A density of 7.245 g/cm³, within 0.010 g/cm³, is targeted for Sn (I4_1/amd) by varying the biaxial strain in the (001) plane. All runs were made in UPET with PET-MAD-S 1.6. Only a fixed set of settings can be used for the runs, namely -1, 0, +1 and +2 %.

A first calculation was made at 0 %, giving 7.146 g/cm³.
The value so far is too low. Since stretching a crystal usually lowers its density, the next run uses -1 %, which gives 7.241 g/cm³.
The target of 7.245 g/cm³ is thus met within tolerance, and the search stops here.